The question here is which of 10 crystals of space group I4/mmm that contain oxygen has a bulk modulus of 105.2 GPa to within 5.0 GPa. We calculate the bulk modulus candidate by candidate with MACE-MPA-0, using MACE. The mean nearest-neighbour distance of each candidate is known from earlier calculations and is listed below.

```json
[
  {"candidate": "Na12I2BrClO4", "mean nearest-neighbour distance (Å)": 2.5381},
  {"candidate": "Li2Ta2PbO7", "mean nearest-neighbour distance (Å)": 2.0627},
  {"candidate": "Ba2TiO4", "mean nearest-neighbour distance (Å)": 2.2240},
  {"candidate": "Li2PbSb2O7", "mean nearest-neighbour distance (Å)": 2.0657},
  {"candidate": "Sr4Ti2TaNbO12", "mean nearest-neighbour distance (Å)": 2.1414},
  {"candidate": "Cs2Rb2Br2O", "mean nearest-neighbour distance (Å)": 2.9843},
  {"candidate": "Na5Au3O4", "mean nearest-neighbour distance (Å)": 2.1967},
  {"candidate": "Ba4Zr2HfTiO12", "mean nearest-neighbour distance (Å)": 2.2330},
  {"candidate": "Zr2N2O", "mean nearest-neighbour distance (Å)": 2.0709},
  {"candidate": "Ba3Sn2O7", "mean nearest-neighbour distance (Å)": 2.2650}
]
```

In earlier results for crystals of space group I4/mmm that contain oxygen, candidates with a larger mean nearest-neighbour distance mostly had a lower bulk modulus, so we let the mean nearest-neighbour distance steer the search. Calculating Zr2N2O first, we find a bulk modulus of 130.9 GPa. Since the value is too high, the next candidate should have a larger mean nearest-neighbour distance. We chose Ba2TiO4, with 2.2240 Å, and found 107.0 GPa. That result lies within the tolerance, which makes this crystal the one sought. The search took two runs in total.